### Tuning the minimum direct gap of AlInAsP (P3m1) by strain along [11-20] under uniaxial stress

The question is at which strain along [11-20] under uniaxial stress the minimum direct gap of AlInAsP (P3m1) equals 1.074 eV, to within 0.010 eV. It is answered by HSE06@PBE calculations carried out in GPAW 26.7.0. The crystal structures were relaxed beforehand with PBE. Runs are available only at the following settings: 0, +1.5, +3 and +4.5 %.

Run 1, at 0 %: 1.301 eV. Run 1 was made at an extreme setting, and its result was too high. The search therefore continues on one side only, with +3 %. Result: 1.155 eV. A straight line through the two most recent results crosses the target at approximately +4.7 %. Calculated at +4.5 %: 1.077 eV. This meets the target within the tolerance, which concludes the search.

The table records each run in the sequence in which it was performed.

```
strain (%)  minimum direct gap (eV)
0                             1.301
3                             1.155
4.5                           1.077
```